At which pressure does BaSrTi2O6 (P4/mmm) attain a volume per atom of 12.282 Å³, within a tolerance of 0.040 Å³? Calculations with PBE in VASP 6.6.1 are used to answer this. Runs can be carried out at 0, 3, 6 and 12 GPa only.

An initial calculation at 0 GPa yields 12.681 Å³. The present value is too high. As pressure lowers the volume per atom, the appropriate next setting is 3 GPa. The calculation at this setting gives 12.461 Å³. A linear estimate based on the last two results places the target near 5.4 GPa. The run is made at the closest available setting, 6 GPa, and yields 12.260 Å³. As this lies within the tolerance, the search terminates here.

For reference, all runs described above are summarised below in chronological order.

| pressure (GPa) | volume per atom (Å³) |
|---|---|
| 0 | 12.681 |
| 3 | 12.461 |
| 6 | 12.260 |